Identifying, among crystals that contain cadmium, a crystal with a specified formation energy

The aim here is to identify, among 13 crystals that contain cadmium, a crystal whose formation energy equals -0.95 eV/atom within 0.07 eV/atom. Candidates are calculated one after another with r2SCAN+D3(BJ)-ATM in the unnamed plane-wave code.

Previous calculations supply the following values of the volume per atom for the candidates.

```
candidate       structure  volume per atom (Å³)
Mg2Zn2CdSe5          Imm2                 24.97
CdHg3Te4            P-4m2                 34.98
Mg2Cd2HgSe5            C2                 27.54
MgCdSi2P4             I-4                 20.80
CdCu3SiSnO8           R3m                 11.13
Mg2Cd2HgTe2Se3         P1                 30.12
Mg2Zn3CdO6           P31m                 12.34
MgZn3Cd2O6             Cm                 13.06
Mg2Zn3CdO6             Cm                 12.35
AlCdNO             Pmc2_1                 12.65
K4CdP2               R-3m                 35.28
CdBiClO2           P2_1/m                 18.69
In4CdSb4S             R3m                 32.96
```

For crystals that contain cadmium, earlier results suggest that a larger volume per atom usually accompanies a higher formation energy, and the candidates are chosen with this in mind. The first calculation, for MgZn3Cd2O6, gives a formation energy of -1.65 eV/atom. To raise the result, the search moves to a larger volume per atom, selecting Mg2Zn2CdSe5 (24.97 Å³). The value obtained is -1.06 eV/atom. A straight line through the last two results places the target at a volume per atom of about 27.19 Å³. Of the remaining candidates, Mg2Cd2HgSe5 comes closest, with 27.54 Å³, and gives -0.93 eV/atom. This crystal thus satisfies the criterion, and the search ends here.